One at a time, 11 crystals of space group I-42m are calculated with PBEsol in VASP 6.6.1 until one has a maximum zone-centre phonon frequency without LO shift of 714.3 cm⁻¹, within 20.0 cm⁻¹. Each candidate has a known bulk modulus from earlier calculations. They are as follows.

| candidate | bulk modulus (GPa) |
|---|---|
| AlCd2AgSe4 | 56.62 |
| BaSrHf2O6 | 162.64 |
| InB3P4 | 128.45 |
| HfBeAg2S4 | 73.96 |
| Na2CdSiS4 | 40.91 |
| LiMg2AlSe4 | 43.08 |
| BeAg2PbS4 | 65.70 |
| CdAg2SiS4 | 69.02 |
| AlCd2AuTe4 | 48.31 |
| Ga4SbAs2P | 67.64 |
| InCd2AgSe4 | 52.91 |

Earlier results for crystals of space group I-42m show that those with a higher bulk modulus mostly have a higher maximum zone-centre phonon frequency without LO shift. This guides the choice here, though the rule is drawn from crystals of space group I-42m only. The first candidate is InCd2AgSe4, with a maximum zone-centre phonon frequency without LO shift of 202.6 cm⁻¹. The result falls short. Choosing a higher bulk modulus leads to BaSrHf2O6 (162.64 GPa), which gives 802.2 cm⁻¹. That is too high, so next comes a crystal with a lower bulk modulus: InB3P4, at 128.45 GPa. It gives 724.0 cm⁻¹. The crystal matches the target of 714.3 cm⁻¹, so no further crystals need checking.